### A crystal with a target effective hole mass among crystals of two elements

This section asks which of 9 crystals of two elements reaches an effective hole mass of 0.500 mₑ, to within 0.090 mₑ. Candidates are calculated one by one with r2SCAN in VASP 6.6.1.

For each candidate, the band gap is available from earlier calculations. The table that follows gives these values.

| candidate | band gap (eV) |
|---|---|
| Si3Ge (Pmm2) | 0.66 |
| Si3Ge2 (R3m) | 0.62 |
| BeTe (zinc blende) | 2.37 |
| Sc2Se3 (Pnma) | 0.51 |
| NaF (rock salt) | 7.37 |
| GaN (rock salt) | 1.10 |
| B6Bi (R-3m) | 1.00 |
| PbF2 (P4_12_12) | 4.72 |
| Gd2O3 (P-3m1) | 4.14 |

Earlier results for crystals of two elements point to a relation between band gap and effective hole mass. A larger band gap mostly comes with a larger effective hole mass. The search is guided by this relation.

The first candidate is PbF2. Its effective hole mass comes out as 2.757 mₑ. Since the result is too high, Sc2Se3 is chosen next for its smaller band gap of 0.51 eV. It yields 0.526 mₑ. With this result, the target of 0.500 mₑ is met within the tolerance. The crystal sought has thus been found.